The share of O replaced by S at which Na2O (antifluorite) reaches a given density

The question here is what share of O replaced by S brings the density of Na2O (antifluorite) to 1.889 g/cm³, within 0.020 g/cm³. Runs with PBE in CP2K are used to find it. Within this data set, results can only be looked up at 0, 25, 75 and 100 %.

The first run, at 0 %, gives 2.366 g/cm³. The search started at one end of the available settings. That first value is too high, so the remaining candidates all lie on one side, and 75 % comes next. Its result is 1.929 g/cm³.

The direction was right, but the step was too short. The next run, at 100 %, gives 1.820 g/cm³. The results for 75 % and 100 % bracket the target of 1.889 g/cm³. These are neighbouring settings, and neither gives a result inside the tolerance. The best available is 75 %, which gives 1.929 g/cm³. Drawing a straight line between the two results, the target would be reached at about 84 %.

The following table gives each of these runs in turn, in the same order as they were carried out.

| share replaced (%) | density (g/cm³) |
|---|---|
| 0 | 2.366 |
| 75 | 1.929 |
| 100 | 1.820 |